We search for the biaxial strain in the (100) plane that brings the density of TaNb2VO10 (Amm2) to 4.128 g/cm³ ± 0.010 g/cm³. All runs use PBEsol in VASP 6.6.1. Only the settings -1, 0, +1 and +2 % can be used.

At 0 %, the first run gives 4.208 g/cm³.

So far the value is too high. We know that stretching a crystal usually lowers its density. The search therefore moves to +1 % and obtains 4.128 g/cm³. The result meets the target of 4.128 g/cm³ within the tolerance. The search ends after two runs.